### A search over crystals of two elements for a set minimum direct gap

This example searches among 8 crystals of two elements. The goal is a minimum direct gap of 7.4 eV, within 0.1 eV. Each run calculates one candidate with WC in Elk. Before these calculations, the structures had been relaxed with HSE06. For every candidate we already know the mean atomic mass. The table gives it.

| candidate | mean atomic mass (u) |
|---|---|
| CdS (wurtzite) | 72 |
| ZnO (rock salt) | 41 |
| SiGe (zinc blende) | 50 |
| WO3 (ReO3 type) | 58 |
| Nb2O5 (C2/m) | 38 |
| CaF2 (fluorite) | 26 |
| ZnTe (P6_422) | 96 |
| BaO (rock salt) | 77 |

Among crystals of two elements, a higher mean atomic mass mostly goes with a smaller minimum direct gap. This is known from earlier results, and it guides our choice. We start with Nb2O5. The result is 3.0 eV. The result lies below the target. So we turn to CaF2, which has a lower mean atomic mass of 26 u. Its value is 7.4 eV. This crystal meets the target of 7.4 eV. We stop after two runs.